For ZnSnAsP (I2_12_12_1), what biaxial strain in the (001) plane gives a mean nearest-neighbour distance of 2.480 Å within 0.002 Å? Calculations with PBE, done in VASP 6.6.1, will tell us. Keep in mind that the search is limited to the settings -2, -1, 0, +1 and +2 %, because runs can only be carried out at these.

Our first calculation is at −1 %. The result is 2.459 Å. The result so far is too low. Since stretching a crystal usually moves its atoms apart, the next setting should lie on the side that corrects this, so we ran +1 %, which gave 2.479 Å. This result meets the target within the tolerance, so we stopped the search at this point.